Biaxial strain in the (0001) plane needed for a target volume per atom in MgGeN2 (R3m)

Goal: find the biaxial strain in the (0001) plane at which MgGeN2 (R3m) has a volume per atom of 12.23 Å³, within 0.03 Å³. We use r2SCAN calculations in VASP. Values are available at -1.6, -0.8, 0, +0.8 and +1.6 %. Other settings have no entries.

Run 1 is at 0 %. The result is 11.93 Å³.

So far the result is too low. We know that stretching a crystal usually gives it more volume. This points to +1.6 %, which gives 12.24 Å³.

This is close enough to 12.23 Å³. The search is complete.

Interpolating between the runs gives about +1.548 % for exactly 12.23 Å³.